For In2Ag (I4/mcm), the share of Ag replaced by Ni is sought at which the lattice parameter a comes to 6.759 Å, within 0.002 Å. Each run is a calculation with SevenNet-0 in SevenNet. The set of settings at which calculations were possible is limited to 0, 25, 50, 75 and 100 %.

The first calculation, at 100 %, gives 6.422 Å.

A value that is too low at an extreme setting leaves only one direction open. Accordingly, 50 % was examined next, and it gave 6.758 Å.

With this result inside the tolerance, the search is complete after two runs.